The aim is to find which of 13 crystals that contain germanium has a band gap of 1.855 eV, within 0.100 eV. The band gap is calculated for one candidate at a time, with evGW0@r2SCAN in VASP. Before these calculations, all structures were relaxed with HSE06.

Each candidate's mean atomic mass is already available. The values are given below.

| candidate | mean atomic mass (u) |
|---|---|
| SiGe (P-6m2) | 50.36 |
| Ge2Bi2S5 (Cm) | 80.39 |
| TiNiGe (half-Heusler) | 59.73 |
| SiGeSn2O8 (I-4m2) | 38.84 |
| Ag2GeS3 (Cmc2_1) | 64.09 |
| Ti4NiPt3Ge4 (P-43m) | 93.83 |
| Ge3PbTe4 (R3m) | 116.94 |
| GePb3Te4 (R3m) | 150.58 |
| GePbTe2 (Pm) | 133.76 |
| Ti4Ni3PtGe4 (P-43m) | 71.10 |
| SiGe (P6_3mc) | 50.36 |
| ZrGe2SnO6 (P4/mmm) | 45.12 |
| Zr2SiGeO8 (I-4m2) | 34.26 |

The choice of candidates rests on earlier results for crystals that contain germanium. In these, the band gap is mostly smaller where the mean atomic mass is higher.

The first candidate is Ti4NiPt3Ge4. Its band gap comes out as 1.091 eV. Since the result is too low, Ge2Bi2S5 is chosen next for its lower mean atomic mass of 80.39 u. It yields 0.904 eV. The rule of thumb fails for Ge2Bi2S5, whose result moved away from the target. The mean atomic mass does not determine everything. Being below the target, this calls for a candidate with a lower mean atomic mass. TiNiGe, at 59.73 u, gives 1.135 eV. A result that is too low calls for a lower mean atomic mass. The candidate ZrGe2SnO6 has 45.12 u. It yields 1.815 eV. ZrGe2SnO6 meets the target of 1.855 eV with 1.815 eV. The search ends after four runs.